# Search over strain along [100] under uniaxial stress for a chosen band gap in Sr2PbO4 (Pbam)

Runs with PBEsol in GPAW are used to find the strain along [100] under uniaxial stress at which Sr2PbO4 (Pbam) has a band gap of 1.460 eV, to within 0.005 eV. Calculations are available only at the following settings: -1.5, -0.75, 0, +0.75 and +1.5 %.

A first calculation at 0 % gives 1.506 eV. Too high so far. To find out which way to move, a second run is made at +0.75 %, and it yields 1.482 eV.

Drawing a straight line through the last two results gives about +1.44 % for the target. The run is made at +1.5 %, the nearest available setting, and yields 1.458 eV. As this falls within the tolerance, the search is complete.